The aim is to find the biaxial strain in the (010) plane at which the mean nearest-neighbour distance of In2TeSe (Fmmm) reaches 2.9141 Å, within 0.0010 Å. Calculations with vdW-DF-cx in SIESTA 5.4.2 are used to answer this. At settings other than -2.25, -1.5, -0.75 and 0 %, no runs could be done.

The search begins at -2.25 %, and the result there is 2.8959 Å. Up to this point the value was too low. It is known that stretching a crystal usually moves its atoms apart, so the search moved to -0.75 % and obtained 2.9140 Å. This is within the tolerance, so the search ended after two runs.